At which biaxial strain in the (010) plane does the density of AlAuSb4O12 (P2/m) reach 6.84 g/cm³, within 0.01 g/cm³? Calculations with PET-MAD-S 1.6 in UPET answer this. Calculations are available only at -1.6, -0.8, 0, +0.8 and +1.6 %.

The first run is made at 0 %. The result is 6.90 g/cm³. The last result was too high. In general, stretching a crystal usually lowers its density. This led to +1.6 % as the next setting, with a result of 6.78 g/cm³.

A straight line through the last two runs reaches the target at about +0.80 %. The nearest available setting is +0.8 %. It gives 6.84 g/cm³. The result lies within the tolerance. No further runs were needed.